Selecting among crystals of space group I422 by mean nearest-neighbour distance

Calculations with PET-OMat-S in UPET 0.3.1 determine the mean nearest-neighbour distance of 14 crystals of space group I422, one at a time, until one comes to 2.87 Å, within 0.02 Å.

The mean atomic mass is already known for each candidate:

| candidate | mean atomic mass (u) |
|---|---|
| Al4CuIr | 60.62 |
| NaCuB2Te4 | 77.32 |
| Sb2Se8I | 91.11 |
| HgPdPb4 | 189.30 |
| NiRhPb4 | 165.07 |
| In4NiCu | 96.92 |
| Al4CuRh | 45.73 |
| InTl3S4 | 107.03 |
| CuPt4Ir | 172.68 |
| Ta2Se8I | 101.87 |
| HgPtPb4 | 204.08 |
| LaGa3Te4 | 107.31 |
| Al4CoCu | 38.40 |
| NaAgB2S4 | 35.09 |

For crystals of space group I422, earlier results link the mean atomic mass to the mean nearest-neighbour distance: where the mean atomic mass is higher, the mean nearest-neighbour distance is mostly larger. The choice of candidates follows this. For Al4CuIr, the first candidate, the mean nearest-neighbour distance comes out as 2.58 Å. The target lies above this value, so InTl3S4, at a higher mean atomic mass of 107.03 u, is calculated next: 2.80 Å. A straight line through the last two points suggests a mean atomic mass of about 121.80 u, so LaGa3Te4, with 107.31 u, is next. It gives 2.96 Å. The results so far and the rule guiding the search place the wanted crystal at a mean atomic mass between 107.03 u and 107.31 u. No untried candidate falls in this range. The closest result was that of InTl3S4, at 2.80 Å.